This search looks for the pressure that brings the mean nearest-neighbour distance of AlH3 (R-3c) to 1.6778 Å within 0.0030 Å, using SIESTA 5.4.2 with vdW-DF-C09. The settings available for a run are 0, 5, 10, 15 and 20 GPa, and nothing in between.

Running at 0 GPa first, we obtain 1.7463 Å. The current result is too high. It is known that pressure usually brings the atoms closer together, so the search continues with 5 GPa. This gives 1.7240 Å. The last two results, joined by a straight line, point to about 15.4 GPa. Running at the nearest available setting, 15 GPa, gives 1.6908 Å. A linear estimate from the last two runs suggests 18.9 GPa. The nearest setting on offer is 20 GPa, and it gives 1.6770 Å. This is within the tolerance of the target, so the search stops here.